### Tuning the minimum direct gap of Sc2AlGaO6 (R3) by biaxial strain in the (0001) plane

The aim is the biaxial strain in the (0001) plane that brings the minimum direct gap of Sc2AlGaO6 (R3) to 4.78 eV within 0.04 eV. The calculations use PBEsol in VASP 6.6.1. Calculations are available only at -1.2, 0, +1.2 and +2.4 %.

The calculation at +1.2 %, the starting point, gives 4.48 eV.

A single run leaves the direction open, and the value is below the target. We therefore calculate at -1.2 % as well and obtain 4.93 eV.

The linear estimate from the last two runs places the target near -0.4 %. We run at 0 %, the closest available setting, and obtain 4.77 eV.

This result lies within the tolerance, which ends the search after three runs.